The question for Ti2TaNi2PdGe3 (Amm2) is which biaxial strain in the (001) plane puts its mean nearest-neighbour distance at 2.444 Å, allowing 0.002 Å either way. We find out with PBEsol calculations in VASP. The settings available for the runs were -1.5, -0.75, 0, +0.75 and +1.5 %, and no others.

We start at +1.5 %, which gives 2.467 Å. The value so far is too high. Since stretching a crystal usually moves its atoms apart, the next setting should lie on the side that corrects this, so we try 0 %, which gives 2.452 Å.

Drawing a straight line through the last two results, we expect the target at about −0.80 %. The nearest setting we can use is −0.75 %. It gives 2.445 Å. Since the result now agrees with the target within the tolerance, no further runs are needed.